Among 11 crystals that contain silver, which one has a bulk modulus equal to 106 GPa, to within 4 GPa? We answer this by calculating the bulk modulus of candidates in turn, using PET-OMat-S in UPET.

For each candidate the formation energy has been calculated before, and the values are listed in the table.

| candidate | formation energy (eV/atom) |
|---|---|
| Ca2GaAgSe4 (I-42m) | -1.0822 |
| NiAg (WC type) | 0.2829 |
| AlInAg2Se4 (P2_1) | -0.4502 |
| Cu2AgRh (P2/m) | 0.1568 |
| CoCu2Ag (P2/m) | 0.2732 |
| Ag4TeS5 (I4/m) | 0.0268 |
| Al2Cu2Ag (R3m) | -0.0598 |
| GaAgHg2SeS3 (Cm) | -0.3173 |
| Ca3Ag3AsP2 (P-62c) | -0.7640 |
| NiAgSn (I4/mmm) | -0.0145 |
| Ag2As2Te2SeS3 (Cm) | 0.0215 |

Among crystals that contain silver, a higher formation energy has mostly gone with a higher bulk modulus in earlier results, and this guides which candidate to try. Starting with Ca2GaAgSe4, the calculation gives 38 GPa. To bring the value up, we move to AlInAg2Se4, whose formation energy of -0.4502 eV/atom is higher. Its result is 41 GPa. That is too low, so we turn to a crystal with a higher formation energy: Cu2AgRh, whose formation energy is 0.1568 eV/atom. It gives 146 GPa. A straight line through the last two results puts the target at a formation energy of about -0.0744 eV/atom. Of the candidates left, Al2Cu2Ag (-0.0598 eV/atom) comes nearest, and it gives 107 GPa. That matches the target of 106 GPa, so this crystal is the one sought.